# Tuning the volume per atom of Ta4VN5 (P-6m2) by changing the biaxial strain in the (0001) plane

For Ta4VN5 (P-6m2), we looked for the biaxial strain in the (0001) plane at which the volume per atom was 10.410 Å³, give or take 0.030 Å³. We ran SCAN in VASP at one setting after another. We could only run calculations at -1.6, -0.8, 0, +0.8 and +1.6 %, so we limited the search to these settings.

At 0 %, the first calculation gave 10.289 Å³.

We were too low at this stage. Since stretching a crystal usually gives it more volume, we moved to +0.8 %, on the side that should correct this. That run gave 10.425 Å³.

This met the target of 10.410 Å³ within the tolerance, so we stopped.

Interpolating between the runs, we estimated that exactly 10.410 Å³ would be reached at about +0.712 %.